To find the strain along [100] under uniaxial stress at which the transverse strain of Zr2HfO6 (C2) comes to 0.5 % within 0.1 %, we ran PBE calculations in CP2K. The possible settings were -2.4, -1.2, +1.2 and +2.4 %, and runs were restricted to these.

The search began at −2.4 %. The result was 0.9 %. Because a crystal that is stretched in one direction usually shrinks across it and the last result was too high, the next setting followed directly: +1.2 %. Its run gave −0.5 %. A straight line through the last two runs reached the target at about −1.4 %. The nearest available setting was −1.2 %, which gave 0.5 %. This was within the tolerance, so the search ended after three runs.